Question: which of 14 crystals that contain phosphorus has an effective hole mass of 0.12 mₑ, within 0.01 mₑ? The effective hole mass is calculated for one candidate at a time, with r2SCAN in the unnamed code. The table below gives the minimum direct gap of the candidates as found in earlier calculations.

```
candidate	minimum direct gap (eV)
Ga5As4P (Imm2)	1.198
ZnSiP2 (I-42d)	1.555
Al3BAsP3 (Pmm2)	1.092
AlGaIn4P6 (P3m1)	1.078
ZnAlPSe (R3m)	2.640
AlGa2As2P (Pm)	1.666
Sr2ZnBiP (P2_1/m)	0.683
Ga2BP3 (Imm2)	1.434
Al7As6P (R3m)	2.547
In3AsP2 (Imm2)	0.679
Al2In4As5P (P3m1)	0.821
AlP (wurtzite)	2.913
Al5As4P (Imm2)	1.781
Al3In2As3P2 (R3m)	1.367
```

Among crystals that contain phosphorus, a larger minimum direct gap mostly goes with a larger effective hole mass, according to earlier results. The choice follows this.

Run 1 is ZnAlPSe. Result: 0.33 mₑ.

The result is above target. Next comes AlGaIn4P6, whose minimum direct gap is smaller at 1.078 eV, and it gives 0.26 mₑ.

Since the value is too high, a crystal with a smaller minimum direct gap is chosen next. This is In3AsP2, with 0.679 eV, and it gives 0.12 mₑ.

Done after three runs. In3AsP2 gives 0.12 mₑ, close enough to 0.12 mₑ.